**Screening crystals that contain bismuth by shear modulus**

The aim is to find, among 13 crystals that contain bismuth, one with a shear modulus of 23.9 GPa to within 2.0 GPa. Each candidate was calculated in turn with SevenNet-0 in SevenNet 0.13.0. The volume per atom of each candidate is already known from earlier calculations:

```json
[
  {"candidate": "Ca2NbBiO6 (Amm2)", "volume per atom (Å³)": 22.119},
  {"candidate": "Mn2BiSb (P-6m2)", "volume per atom (Å³)": 21.822},
  {"candidate": "LaGa2BiO6 (P4/mmm)", "volume per atom (Å³)": 11.961},
  {"candidate": "Ni3Sn3Bi (Cm)", "volume per atom (Å³)": 19.005},
  {"candidate": "Bi4PBrO4 (C2/m)", "volume per atom (Å³)": 18.985},
  {"candidate": "GaBiO4 (P3_121)", "volume per atom (Å³)": 16.085},
  {"candidate": "ScFeBiSbO6 (R3)", "volume per atom (Å³)": 13.740},
  {"candidate": "InBi (zinc blende)", "volume per atom (Å³)": 40.168},
  {"candidate": "Sr3LaBi2 (Immm)", "volume per atom (Å³)": 39.205},
  {"candidate": "GaBiO3 (R32)", "volume per atom (Å³)": 13.253},
  {"candidate": "Li3Al2Bi2 (C2/m)", "volume per atom (Å³)": 23.455},
  {"candidate": "AlFeBi2O6 (R3)", "volume per atom (Å³)": 11.968},
  {"candidate": "GaFe6Bi (P-6m2)", "volume per atom (Å³)": 13.869}
]
```

The choice is guided by earlier results for crystals that contain bismuth: in these, a larger volume per atom usually comes with a lower shear modulus.

Starting with Ca2NbBiO6, we obtain 9.3 GPa. Too low. A smaller volume per atom should help, so GaBiO4 (16.085 Å³) comes next, giving 5.5 GPa. The rule of thumb fails for GaBiO4, whose result moved away from the target. Clearly the volume per atom is not the whole story, and the search continues. Since the value falls short, we chose AlFeBi2O6, with a smaller volume per atom of 11.968 Å³, and obtained 52.4 GPa. From the last two runs, a linear estimate points to a volume per atom of about 14.470 Å³. GaFe6Bi, with 13.869 Å³, is closest among the rest and yields 24.6 GPa. This crystal matches the target of 23.9 GPa, and the search stops.